Sought: the biaxial strain in the (001) plane that gives Cd2Hg3Te3Se2 (Imm2) a volume per atom of 30.472 Å³, within 0.080 Å³. All runs were made with Stillinger-Weber in LAMMPS 22 Jul 2025. No settings other than -3, -1.5, 0, +1.5 and +3 % were considered in the calculations.

The search is started at 0 %, where 31.351 Å³ is obtained. The next run used -3 %, which gave 30.503 Å³. This setting was chosen on the side indicated by physics, since stretching a crystal usually gives it more volume and the preceding value was too high. This value lies within the tolerance, so the search was concluded after two runs.